At which share of Ti replaced by Nb does the mean nearest-neighbour distance of Ti3Co4Ag (C2/m) come to 2.4389 Å, within 0.0030 Å? This is answered with calculations in the unnamed plane-wave code, using PBEsol. Calculations are available only at 0, 33.3, 66.7, 83.3 and 100 %.

The first run is at 100 %. It gives 2.4964 Å. With the starting setting at the edge of what is available and its result above the target, the search can only proceed in one direction. It moves to 83.3 %, where the calculation returns 2.4801 Å. A straight line through the last two runs reaches the target at about 41 %. The nearest available setting is 33.3 %. It gives 2.4589 Å. The last step moved toward the target but fell short. So the next setting is 0 %, further along. The result is 2.4388 Å. This value is close enough to 2.4389 Å. The search ends after four runs.

The following table collects every run described so far. The rows follow the order of the calculations.

| share replaced (%) | mean nearest-neighbour distance (Å) |
|---|---|
| 100 | 2.4964 |
| 83.3 | 2.4801 |
| 33.3 | 2.4589 |
| 0 | 2.4388 |